Tuning the volume per atom of Zr3O (P6_322) by strain along [11-20] under uniaxial stress

We search for the strain along [11-20] under uniaxial stress at which the volume per atom of Zr3O (P6_322) reaches 18.229 Å³ within 0.004 Å³, computing each run with MACE-MPA-0 in MACE 0.3.16. Runs are possible only at -1.5, -1, -0.5 and 0 %, and the search therefore stays within this set.

At -0.5 %, the first calculation yields 18.257 Å³.

So far the value is too high. We know that stretching a crystal usually gives it more volume. The next run therefore uses -1 % and returns 18.229 Å³. With this result inside the tolerance around the target of 18.229 Å³, the search concludes after two runs.